## Finding the pressure at which YGaIn2N4 (Pm) reaches a target lattice parameter c

Calculations with PBEsol in Quantum ESPRESSO 7.5 were used to determine the pressure at which YGaIn2N4 (Pm) attains a lattice parameter c of 6.1604 Å, within 0.0030 Å. Within this study, runs can be made at 0, 1.5, 3 and 6 GPa and at no other setting.

At 0 GPa, the initial calculation yields 6.1793 Å.
At this stage the result was too high. It is known that pressure usually shortens the lattice parameters, so 1.5 GPa was chosen next, giving 6.1649 Å.
Because the previous step did not go far enough, the next run was at 3 GPa. It gives 6.1523 Å.
Linear interpolation between the results for the adjacent settings 1.5 GPa and 3 GPa reaches the target of 6.1604 Å at about 2.0 GPa, but no available setting lies there. Both results fall outside the tolerance, and the closer one, 6.1649 Å, belongs to 1.5 GPa.